### Searching crystals that contain tin for a target volume per atom

Among 12 crystals that contain tin, the search looks for a volume per atom of 21.0 Å³, within 0.7 Å³. Each candidate receives its own calculation with PBE in VASP 6.6.1. Below, the table shows the mean atomic mass of each candidate, available beforehand.

\begin{tabular}{lrr}
\hline
candidate & structure & mean atomic mass (u) \\
\hline
In2SnTe3 & P-4m2 & 121.9 \\
Sn3SeS2 & I4/mmm & 83.2 \\
SnAsTe3 & P4/mmm & 115.3 \\
SnO2 & Pa-3 & 50.2 \\
AgSn2SeI3 & Amm2 & 115.0 \\
Cu4Sn & Pm-3m & 74.6 \\
YSnSbC2 & P4/mmm & 70.7 \\
RuSn & WC type & 109.9 \\
RbAg2SnSe4 & I-42m & 92.0 \\
Sn3Te & Pm-3n & 120.9 \\
Si2Sn & I4/mmm & 58.3 \\
Ge5SnSe6 & P-3m1 & 79.6 \\
\hline
\end{tabular}

In earlier results for crystals that contain tin, the volume per atom is mostly larger when the mean atomic mass is higher. The candidates are chosen with this in mind.

Cu4Sn comes first and gives 22.2 Å³. Too high. A candidate with a lower mean atomic mass follows, namely YSnSbC2 at 70.7 u, and yields 22.2 Å³. The result exceeds the target. The search moves to a lower mean atomic mass and takes Si2Sn (58.3 u), which gives 21.1 Å³. With this match, the search concludes after three runs.